Which of 14 crystals of three elements had an effective electron mass of 0.376 mₑ, within 0.020 mₑ? To find out, we calculated the effective electron mass of one candidate at a time, using rev-vdW-DF2 in Quantum ESPRESSO. The following table shows the band gap for each candidate, taken from earlier calculations.

| candidate | structure | band gap (eV) |
|---|---|---|
| CrMo3O12 | Pm | 1.09 |
| Ge2SeS | P2_1/c | 0.87 |
| MgGeO2 | Cmc2_1 | 1.85 |
| BaGeF4 | P4/nmm | 4.00 |
| SnPbO3 | P4mm | 1.04 |
| In2BrCl | Amm2 | 1.13 |
| BaSnO2 | Pma2 | 1.76 |
| MgSn3O4 | Cm | 1.26 |
| CaPbCl4 | P4/nmm | 3.05 |
| Mo2TeSe3 | P3m1 | 0.65 |
| MgSnS2 | P4mm | 0.64 |
| GeSn3O4 | P2_1 | 1.46 |
| Pb3SO6 | Cmcm | 2.63 |
| SrBeF4 | Pmmn | 7.20 |

We used a trend seen in earlier results for crystals of three elements: those with a larger band gap mostly had a larger effective electron mass. This guided which candidate we picked.

We began with CaPbCl4 and obtained an effective electron mass of 0.621 mₑ. The last value was too high, so we looked for a smaller band gap. With 1.46 eV, GeSn3O4 fit, and it gave 0.368 mₑ. The value lay within the tolerance, so this crystal was the one, and the search was complete after two runs.